**MoSn2 (P6_222): band gap against share of Mo replaced by W**

Which share of Mo replaced by W brings the band gap of MoSn2 (P6_222) to 0.37 eV? We accept results within 0.01 eV. Each run is done with VASP at the mBJ level. The geometries come from an earlier relaxation with LDA. Only the settings 0, 33.3, 66.7 and 100 % are available for runs.

Starting point: 100 %. This gives 0.22 eV. The opening run used one end of the settings. Its value is below what we want. Only the settings on one side can help now. With 66.7 %, the result is 0.25 eV.

The last change helped but did not reach the target. We go further, to 33.3 %, and get 0.30 eV. Right direction, too short a step. A run at 0 % gives 0.37 eV. The result falls within the tolerance. The search is done, with four runs in total.